Target: a density of states near the Fermi level of 0.708 states/eV per atom ± 0.004 states/eV per atom for AgMo (P4/mmm). Parameter varied: biaxial strain in the (001) plane. Method: LDA, VASP. The available settings are limited to -1.2, 0, +1.2 and +2.4 %, and each run uses one of these.

Run 1, at 0 %, gives 0.644 states/eV per atom. Below target, direction unknown. Second run at +1.2 %: 0.671 states/eV per atom. Drawing a straight line through the two latest results puts the target near +2.8 %, so the next run is at +2.4 %. It gives 0.705 states/eV per atom. That lies within the tolerance, and no further runs are needed.